For CaSn2PbO6 (P4/mmm), the pressure is varied until the density reaches 8.022 g/cm³ within 0.040 g/cm³, with each run calculated by PBEsol in Quantum ESPRESSO. At settings other than 0, 5, 10, 15 and 20 GPa, no runs could be done.

At 0 GPa, the first calculation gives 7.276 g/cm³. Up to this point the value was too low. It is known that pressure raises the density, so the search moved to 5 GPa and obtained 7.488 g/cm³. This moved toward the target without reaching it, so we go further to 10 GPa, which gives 7.681 g/cm³. From a straight line through the last two runs, the target should be reached near 18.8 GPa. The run at 20 GPa, the nearest available setting, gives 8.023 g/cm³. This is within the tolerance, so the search ended after four runs.